**Finding the share of Sc replaced by Al that sets the mean nearest-neighbour distance of ScN (rock salt)**

The mean nearest-neighbour distance of ScN (rock salt) should come to 2.213 Å, give or take 0.010 Å. We vary the share of Sc replaced by Al and compute the mean nearest-neighbour distance with LDA in VASP 6.6.1. The search is limited to 0, 25, 50, 75 and 100 %. Runs at other settings are not possible.

First run: 100 %, giving 2.009 Å. After a first run at the end of the range that came out too low, only one direction is left. 75 % gives 2.079 Å.

The linear estimate is about 27 %. We use 25 %, the nearest setting, and obtain 2.180 Å. A straight line through the last two points gives about 9 %. The nearest available setting is 0 %. It yields 2.218 Å. That is close enough to 2.213 Å. The search stops after four runs.